**Finding the biaxial strain in the (001) plane at which ZrO2 (Pca2_1) reaches a target strain normal to the plane**

Goal: find the biaxial strain in the (001) plane that gives ZrO2 (Pca2_1) a strain normal to the plane of 0.57 %, to within 0.06 %. Method: PBE in SIESTA. The setting is limited to a fixed set. It can take -1, -0.5, +0.5 and +1 %, and nothing in between.

First run: +0.5 %. Result: -0.31 %. The current result is too low. We know that a crystal that is stretched in a plane usually gets thinner across it. So we move to -1 %. The result there is 0.59 %. The tolerance is met, and no further run is needed.